The question is which of 11 crystals of space group P6_3/mmc has an elastic constant C12 within 4 GPa of 104 GPa. Calculations with PET-OMAD-S in UPET 0.3.1 are made for one candidate after another.

The table below lists the mean nearest-neighbour distance for each candidate. The values come from earlier calculations.

```
candidate  mean nearest-neighbour distance (Å)
AlInO3                                  1.9415
GaSn2N                                  2.5889
CuScO2                                  1.8873
KSnP                                    2.9825
BaAuSb                                  3.0219
SiSn                                    2.4714
SrMg2                                   3.3438
KNbO2                                   2.2568
BaHgAs                                  3.0489
AlMo3C2                                 2.2171
YCuO2                                   1.9184
```

The choice of candidates rests on earlier results for crystals of space group P6_3/mmc. In these, the elastic constant C12 is mostly lower where the mean nearest-neighbour distance is larger.

The first calculation is for BaHgAs. It yields an elastic constant C12 of 48 GPa. A result that is too low calls for a smaller mean nearest-neighbour distance. The candidate KNbO2 has 2.2568 Å. It yields 105 GPa. The target was 104 GPa, and this result lies within the tolerance. This crystal is therefore the one that was sought.